Adjustment of the minimum direct gap of Cs2AgSbCl6 (Fm-3m) by variation of the shear strain between [110] and [001]

This page records a search for the shear strain between [110] and [001] that gives Cs2AgSbCl6 (Fm-3m) a minimum direct gap of 2.173 eV, within 0.004 eV. All runs were made with PBEsol in Quantum ESPRESSO. Runs can be performed at the following settings only: 0, +1.8, +3.6 and +5.4 %.

A starting run at 0 % yields 2.260 eV.

Too high a value was returned by the first run, made at an extreme setting. This left settings on a single side, of which +3.6 % was taken next. It gave 2.202 eV.

Linear estimation from the last two runs points to about +5.4 %, so +5.4 % is used as the nearest setting. This yields 2.173 eV.

The result lies close enough to the target, and no further runs are needed. In total, three runs were made.

The runs are summarised below in the order in which they were made.

<table>
<tr><th>strain (%)</th><th>minimum direct gap (eV)</th></tr>
<tr><td>0</td><td>2.260</td></tr>
<tr><td>3.6</td><td>2.202</td></tr>
<tr><td>5.4</td><td>2.173</td></tr>
</table>